Here 12 crystals of space group P3m1 are searched for a density of 6.9 g/cm³, within 0.2 g/cm³. PBE+D3(BJ) runs in GPAW take them one after another.

The mean atomic mass is already known for every candidate:

| candidate | mean atomic mass (u) |
|---|---|
| GePbP2 | 85.4 |
| Sn5Se2S8 | 67.2 |
| WTeSe | 130.1 |
| WMoSe2S2 | 83.6 |
| Re2W2TeSe7 | 118.4 |
| In4Te2SeS | 103.2 |
| PtSnTe2SeS | 113.3 |
| Zr2Te2SeS | 91.4 |
| Na2CuBr2Cl | 50.8 |
| Mo2TeSeS2 | 77.1 |
| V2TeSeS2 | 62.1 |
| ZrW2S6 | 72.4 |

Earlier results for crystals of space group P3m1 show that a higher mean atomic mass mostly goes with a higher density. This guides the choice.

To begin, WMoSe2S2 was calculated. It gives 7.5 g/cm³. Above target, so ZrW2S6 is chosen for its lower mean atomic mass of 72.4 u. It yields 6.5 g/cm³. Linear estimate from the last two results: a mean atomic mass near 76.9 u. Of the remaining candidates, Mo2TeSeS2, at 77.1 u, comes nearest. Result: 6.6 g/cm³. No match was found. Given the rule that guided the search and the values found so far, the mean atomic mass of the wanted crystal should fall between 77.1 u and 83.6 u. Every untried candidate lies outside that range. The nearest value came from Mo2TeSeS2, at 6.6 g/cm³.